The aim is to find the biaxial strain in the (0001) plane at which the band gap of CuAgCl2 (P3m1) equals 1.630 eV to within 0.010 eV. I use GFN1-xTB calculations carried out with tblite 0.8.0. I could only run calculations at -2.4, -1.2, 0, +1.2 and +2.4 %, so the answer is restricted to these settings.

A first calculation at 0 % results in 1.690 eV. The value so far exceeds the target. To find the right direction, I make a second run at −2.4 % and find 1.564 eV. A straight line through the last two runs reaches the target at about −1.1 %. The nearest available setting is −1.2 %, which gives 1.631 eV. This matches the target of 1.630 eV within the tolerance, so I stopped the search after three runs.